The target is a volume per atom of 28.14 Å³ for In2AsP (Cm), with a tolerance of 0.03 Å³. The strain along [100] under uniaxial stress is varied between runs, each calculated with PBE in VASP. At settings other than -2, -1, 0, +1 and +2 %, no runs could be done.

The calculation at 0 % serves as a starting point and gives 28.01 Å³. The current result is too low, and stretching a crystal usually gives it more volume. This fixes the side on which the next setting is chosen. At +2 % the calculation gives 28.27 Å³. A straight line through the last two runs reaches the target at about +1.0 %. The nearest available setting is +1 %, which gives 28.14 Å³. The result therefore agrees with the target of 28.14 Å³ within the tolerance, and no further run is needed.